We calculate the lattice parameter a of Ga2O3 (R-3c) with SevenNet-l3i5+D3(BJ) in SevenNet 0.13.0 at several values of the pressure, and stop when it reaches 4.993 Å within 0.002 Å. We restrict the search to 0, 1.5, 3 and 6 GPa, since the setup allows runs at these settings only.

The first result is 5.013 Å, at 3 GPa. The result so far is too high. Since pressure usually shortens the lattice parameters, the search moves to 6 GPa, which gives 4.993 Å. This falls within the tolerance, which completes the search in two runs.